I ask at which share of O replaced by N the distance to the site's neighbours of In2Si2O7 (C2/m) reaches 1.6758 Å, within 0.0010 Å, and answer it with PET-OMat-S calculations in UPET. I can only run calculations at the following settings: 0, 4.76, 7.14 and 14.29 %.

I start at 0 % and obtain 1.6255 Å.

The first run used a setting at one end of the available range, and its result was too low. Only the settings on one side of it are left, so I run 4.76 % next. It gives 1.6756 Å.

This is within the tolerance, so I stop here.